Which of 9 films with (10-10) faces has a minimum direct gap of 1.068 eV, within 0.050 eV? We calculate the minimum direct gap for one candidate at a time, using PBE in GPAW 26.7.0. Earlier calculations give the mean nearest-neighbour distance of each candidate. The table below lists these values.

| candidate | crystal structure | film | mean nearest-neighbour distance (Å) |
|---|---|---|---|
| CdS(10-10) | wurtzite | 7.3 Å | 2.48 |
| Si5SnC6(10-10) | P31m | 14.3 Å | 1.88 |
| CdSe(10-10) | wurtzite | 11.4 Å | 2.62 |
| ScAl3O6(10-10) | P-3m1 | 10.9 Å | 1.88 |
| Zn3TeSe2(10-10) | – | 10 Å, Te at the surface | 2.48 |
| AlAuO2(10-10) | P6_3/mmc | 7.6 Å | 1.96 |
| CdTe(10-10) | wurtzite | 16.1 Å | 2.82 |
| Mg3Te2Se(10-10) | – | 12 Å, Se at the surface | 2.66 |
| BP(10-10) | wurtzite | 11.1 Å | 1.92 |

We can make use of earlier results for films with (10-10) faces. In those, the mean nearest-neighbour distance and the minimum direct gap mostly move in opposite directions, so a larger mean nearest-neighbour distance points to a smaller minimum direct gap.

The first candidate is CdSe(10-10), which gives 1.127 eV. The value is above the target. We therefore choose Mg3Te2Se(10-10), which has a larger mean nearest-neighbour distance of 2.66 Å, and obtain 2.449 eV. The rule of thumb fails for Mg3Te2Se(10-10). Its result lies further from the target, so the mean nearest-neighbour distance does not tell the whole story. We go on. We are above the target, so the next crystal should have a larger mean nearest-neighbour distance. CdTe(10-10) fits, with 2.82 Å, and gives 1.085 eV. This is within the tolerance of the target, so this crystal is the one we were looking for.